A bulk modulus of 149 GPa, within 5 GPa, is to be found among 11 crystals of space group Cmc2_1 that contain silicon. Calculations with PET-OMat-S in UPET 0.3.1 are carried out for one candidate at a time. From earlier calculations, the mean nearest-neighbour distance is known for each of the candidates. The table below gives these values.

```
candidate    mean nearest-neighbour distance (Å)
Li2La2GaSi2                               2.7498
Li2La2Si2Pb                               2.7933
Li2La2Si2Sn                               2.7871
Pd3PtSi4                                  2.4471
CoPt3Si4                                  2.3576
Ag2SiTe3                                  2.6202
ZrTi3Si4                                  2.5072
Zr2TaCo2Si3                               2.4318
Si2Ge3Sn                                  2.4628
Pd3PtSi2Ge2                               2.4803
Pd4Si3Ge                                  2.4687
```

The selection makes use of the observation, from earlier results for crystals of space group Cmc2_1 that contain silicon, that a larger mean nearest-neighbour distance is mostly accompanied by a lower bulk modulus.

The first candidate is Si2Ge3Sn, for which a bulk modulus of 62 GPa is obtained.

A crystal with a smaller mean nearest-neighbour distance is needed because the last value is too low. The choice falls on CoPt3Si4 (mean nearest-neighbour distance 2.3576 Å), which gives 178 GPa.

A linear estimate from the last two results puts the target at a mean nearest-neighbour distance of about 2.3839 Å. The closest remaining candidate is Zr2TaCo2Si3 (2.4318 Å), for which 172 GPa is obtained.

Since the value exceeds the target, a candidate with a larger mean nearest-neighbour distance is chosen, namely Pd3PtSi4 (2.4471 Å). The calculation yields 151 GPa.

This crystal is therefore the one that was sought, and the search ends.